The target is an effective hole mass of 0.537 mₑ for WS2 (P6_3/mmc), with a tolerance of 0.005 mₑ. The setting varied is the biaxial strain in the (0001) plane. Each run uses LDA in FLEUR MaX-R8.1. Before these calculations, all structures had been relaxed with PBE+D3(BJ). Only the settings 0, +1.2, +2.4 and +3.6 % were available for the runs.

A first calculation at 0 % returns 0.629 mₑ. Since the first setting lies at one end of the range, a result that is too high leaves only one side open. The search moves to +1.2 %. This run gives 0.589 mₑ.

A linear estimate from the last two points puts the target near +2.8 %. We run at +2.4 %, the closest setting available. The result is 0.557 mₑ. By a linear estimate, the target lies at roughly +3.2 %. The run is made at +3.6 %, the nearest available setting. It returns 0.534 mₑ. The result is within the tolerance. No further runs are needed.